# A search among crystals that contain germanium for a target formation energy

Calculations with MACE-MPA-0+D3(BJ) in MACE are used to find, among 11 crystals that contain germanium, a crystal with a formation energy of -0.754 eV/atom, within 0.100 eV/atom. The candidates are treated one at a time.

The mean nearest-neighbour distance of each candidate is known from earlier calculations and is listed in the following table.

| candidate | structure | mean nearest-neighbour distance (Å) |
|---|---|---|
| Ti2GeO6 | C222 | 1.78 |
| Hg2GeSnAs3P | P1 | 2.46 |
| ZnGeN2 | Pna2_1 | 1.91 |
| Ge2SnO6 | C2 | 1.78 |
| Zr3GeO8 | Cmmm | 2.00 |
| Hg2GeSnAs4 | I-4 | 2.53 |
| SiGeS4 | I4_1/a | 2.16 |
| TiNiGe | Pnma | 2.43 |
| Zr3GeO8 | C222 | 2.00 |
| HfGeSn2O8 | I-4m2 | 1.94 |
| GeSnBi4Se8 | Cm | 2.83 |

As earlier results for crystals that contain germanium show, those with a larger mean nearest-neighbour distance mostly have a higher formation energy as well, and this relationship informs the order in which candidates are examined. Starting with Hg2GeSnAs3P, the calculated formation energy is 0.061 eV/atom. This value is too high, so a crystal with a smaller mean nearest-neighbour distance is considered next: TiNiGe, whose mean nearest-neighbour distance is 2.43 Å. It gives -0.741 eV/atom. With this result, the crystal sought has been found, the target of -0.754 eV/atom having been met after two runs.